Using LDA in FLEUR MaX-R8.1, I looked for the biaxial strain in the (0001) plane at which the Fermi velocity of TiTe2 (CdI2 type) equals 4.409 ×10⁵ m/s to within 0.020 ×10⁵ m/s. The structures themselves come from an earlier relaxation with r2SCAN+D3(BJ). I could only run the calculations at -2.4, -1.6, -0.8 and 0 %, so the answer has to come from those settings.

I began with −1.6 %, which gives 4.288 ×10⁵ m/s. The result is too low, and I do not yet know which way to turn. At −2.4 %, I get 4.404 ×10⁵ m/s. That is close enough to the target of 4.409 ×10⁵ m/s, so the search ends after two runs.